**SiS2 (P3_221): adjusting the pressure to match a given density**

Let us find the pressure at which SiS2 (P3_221) reaches a density of 2.632 g/cm³, to within 0.010 g/cm³. We try settings one at a time, calculating each with the unnamed plane-wave code at the HISS level. Keep in mind that results can be obtained for 0, 1.5, 3 and 4.5 GPa only, so those are the settings we can check.

Our first try is at 1.5 GPa, and it comes out at 2.481 g/cm³. With the result too low, we use a piece of physics: pressure raises the density. That puts the next setting at 3 GPa, and the calculation gives 2.558 g/cm³. A straight line through the last two runs reaches the target at about 4.4 GPa. The nearest available setting is 4.5 GPa, and it gives 2.630 g/cm³. This is within the tolerance, so the search ends here.